Among 11 crystals of space group F-43m, we look for one with a mean nearest-neighbour distance of 2.465 Å, within 0.040 Å, calculating each candidate separately with PET-OMat-S in UPET.

Each candidate is listed here with its mean atomic mass, which needs no new calculation.

```
candidate,mean atomic mass (u)
InAuPdBi,156.8
LiCoNiGe,49.3
NbNiCu2,69.7
GeSnO4,42.6
BaLiTiH6,22.0
ZrNi4Sn,74.1
TaReW2,183.7
Zn2AuGe,100.1
Au5Sn,183.9
LuScGaAu,121.7
BaInCuH6,35.7
```

Earlier results indicate that, for crystals of space group F-43m, the mean nearest-neighbour distance is mostly larger where the mean atomic mass is higher. The choice of candidates follows this pattern. The search begins with InAuPdBi. Its mean nearest-neighbour distance is 3.058 Å. The result lies above the target. The next candidate therefore has a lower mean atomic mass: NbNiCu2, at 69.7 u, which gives 2.579 Å. Next comes LiCoNiGe, whose mean atomic mass of 49.3 u is closest to the linear estimate of 49.0 u. Its result is 2.439 Å. This crystal meets the target within the tolerance, which ends the search after three runs.